## Crystals of space group Pm: screening for a target density

This entry records a search among 16 crystals of space group Pm for one with a density of 10.128 g/cm³, to within 0.300 g/cm³. Candidates are calculated one after another using PBE in GPAW.

The mean atomic mass of each candidate, known beforehand, is given in the table below.

| candidate | mean atomic mass (u) |
|---|---|
| Si3Ge | 39 |
| GaIn3SbAs3 | 95 |
| Al4Ni3Pt | 60 |
| Si5Ge5SnC | 53 |
| Cd2Hg2TeSeS2 | 112 |
| TaNbS5 | 62 |
| Ti2PtWSi4 | 73 |
| Zr2NiPtSi4 | 69 |
| Si5GeP8 | 33 |
| Ge5SnN8 | 42 |
| Ni3Pt5Si6Ge2 | 92 |
| Zn3PbTeSe2S | 90 |
| ZrTiW2Si4 | 77 |
| NiPtRu2Ge4 | 93 |
| CoPtIr2Si4 | 94 |
| Ga3In3SbAs5 | 87 |

Among crystals of space group Pm, a higher mean atomic mass has in earlier results mostly gone with a higher density, and the selection is made accordingly.

The search began with Ti2PtWSi4. Its density came out as 8.059 g/cm³. Too low. Following the rule of thumb, Ni3Pt5Si6Ge2 was chosen next for its higher mean atomic mass of 92 u, and it gave 10.421 g/cm³. The result matches the target of 10.128 g/cm³, so this is the crystal that was looked for. The search took two runs.